**Search over biaxial strain in the (001) plane for a chosen effective hole mass in TiGeO4 (I-4m2)**

Runs with PBEsol in VASP 6.6.1 are used to locate the biaxial strain in the (001) plane at which the effective hole mass of TiGeO4 (I-4m2) equals 1.70 mₑ, within 0.01 mₑ. Available settings for the runs: -1.2, 0, +1.2 and +2.4 %. No other values can be run.

The first calculation, at 0 %, yields 1.78 mₑ.
Above target. To find the direction, a second run at -1.2 %: 1.92 mₑ.
From a linear estimate through the last two points, the target lies at about +0.7 %. The nearest setting available is +1.2 %, which gives 1.70 mₑ.
The target was 1.70 mₑ, and this result is within tolerance. Done.